We look among 12 crystals of four elements for one with a Fermi velocity of 4.810 ×10⁵ m/s, within 0.100 ×10⁵ m/s. The candidates are calculated one after the other with PW91, using FLEUR. The crystal structures had been relaxed beforehand with another method, PBEsol.

For each candidate we already know the mean atomic mass, as listed below.

\begin{tabular}{lr}
\hline
candidate & mean atomic mass (u) \\
\hline
AlCoNiCu (I-4m2) & 52.0 \\
TiTaCN (P3m1) & 63.7 \\
HfNbCN (P3m1) & 74.4 \\
MnAgPtPb (F-43m) & 141.3 \\
MnAlAgPt (F-43m) & 96.2 \\
TaVCN (P-6m2) & 64.5 \\
ZrNbCN (P3m1) & 52.5 \\
TaNbCN (P3m1) & 75.0 \\
MnAgPtGe (F-43m) & 107.6 \\
ScZrVMn (Pmmm) & 60.5 \\
TiNbCN (P3m1) & 41.7 \\
ZrHfGeN (R3m) & 89.1 \\
\hline
\end{tabular}

Since earlier results for crystals of four elements show the Fermi velocity mostly to be higher when the mean atomic mass is higher, the candidates are chosen with this in mind.

Starting with AlCoNiCu, we obtain a Fermi velocity of 1.862 ×10⁵ m/s. As the result lies below the target, the next choice is MnAgPtGe, with a higher mean atomic mass of 107.6 u. It gives 5.726 ×10⁵ m/s. From the last two results, a straight line suggests a mean atomic mass of about 94.4 u. The remaining candidate closest to this is MnAlAgPt (96.2 u), giving 6.341 ×10⁵ m/s. Here the rule of thumb fails, as MnAlAgPt is further from the target. Since mean atomic mass is not all that counts, we proceed with the search. As the result lies above the target, the next choice is TaVCN, with a lower mean atomic mass of 64.5 u. It gives 4.652 ×10⁵ m/s. That is too low, so the next candidate is a crystal with a higher mean atomic mass: HfNbCN, whose mean atomic mass is 74.4 u. It gives 4.775 ×10⁵ m/s. That matches the target, 4.810 ×10⁵ m/s, and the search ends here.